### Screening point defects in crystals that contain indium by change in volume per atom

Using PBE+D3(BJ) in GPAW, we calculate the change in volume per atom of 10 point defects in crystals that contain indium one at a time until one lies within 0.100 % of −1.058 %.

The following table gives the distance to the site's neighbours of the candidates, taken from earlier calculations.

\begin{tabular}{lrrr}
\hline
candidate & crystal structure & defect & mean distance to neighbours (Å) \\
\hline
InS & P6\_3/mmc & Pb-doped, cell of 32 atoms & 2.768 \\
GaIn3TeSe3 & P3m1 & 16.7\% Si & 2.501 \\
GaIn3Te2Se2 & P3m1 & 12.5\% I & 2.975 \\
Ga6In2TeSe7 & P3m1 & 16.7\% Sn & 2.847 \\
Ga2In6Se5S3 & Pm & 20\% Br & 2.812 \\
Ga2In2SeS3 & P3m1 & Br-doped, cell of 32 atoms & 2.784 \\
In2SeS & P-6m2 & Ge-doped, cell of 32 atoms & 2.595 \\
InSe & P-6m2 & I-doped, cell of 32 atoms & 3.019 \\
GaIn3Se2S2 & P3m1 & 8.33\% Ge & 2.478 \\
InBrO & Pmmn & 12.5\% S & 2.579 \\
\hline
\end{tabular}

Among point defects in crystals that contain indium, a larger distance to the site's neighbours has mostly gone with a larger change in volume per atom in earlier results. The search uses this to choose candidates. Starting with I-doped InSe, we get 1.784 %. This is too high, so the next candidate has a smaller distance to the site's neighbours: InBrO with 12.5% S, with 2.579 Å. It gives −1.127 %. This crystal meets the target of −1.058 %, and the search stops here.